**Searching crystals that contain antimony for one with a wanted formation energy**

To find, among 12 crystals that contain antimony, the one with a formation energy of -0.0905 eV/atom, within 0.0200 eV/atom, I calculated the candidates one by one using N12 in VASP. Earlier calculations give the mean nearest-neighbour distance for every candidate, and I have collected these in the following table.

| candidate | structure | mean nearest-neighbour distance (Å) |
|---|---|---|
| Sb2SeO2 | I4/mmm | 2.41 |
| Ga4SbAs3 | Cm | 2.47 |
| ZnSnSbP | Cc | 2.47 |
| In6Bi2Sb3P | Cm | 2.75 |
| Cu2HgSbS4 | I-42m | 2.36 |
| GeSb | Pmna | 2.83 |
| Ni3Sn2Sb | P6/mmm | 2.60 |
| NaCu2SbS4 | I-42m | 2.37 |
| ZnSnSb2 | I-42d | 2.69 |
| Cu2AgSbS4 | I-42m | 2.33 |
| Ga2In2Sb3As | Pmm2 | 2.65 |
| AlGaInSb3 | P3m1 | 2.68 |

In earlier results for crystals that contain antimony, the ones with a larger mean nearest-neighbour distance mostly have a higher formation energy too, so I picked candidates with that in mind.

I started with Sb2SeO2, whose formation energy came out at -0.8931 eV/atom. Since the result was below the target, I moved to GeSb, with a larger mean nearest-neighbour distance of 2.83 Å, and got 0.1571 eV/atom. On a straight line through the previous two points the target falls at a mean nearest-neighbour distance of about 2.73 Å. Taking the nearest candidate left, In6Bi2Sb3P (2.75 Å), gave 0.0233 eV/atom. From a straight line through the last two results I estimated a mean nearest-neighbour distance of about 2.68 Å, and AlGaInSb3, at 2.68 Å, was the closest one still untried. Its result was -0.0485 eV/atom. A linear estimate from the last two results gives a mean nearest-neighbour distance of roughly 2.64 Å, so I took Ga2In2Sb3As, the nearest of those left at 2.65 Å, and got -0.0998 eV/atom. That matches -0.0905 eV/atom, so this crystal is the one the search was after.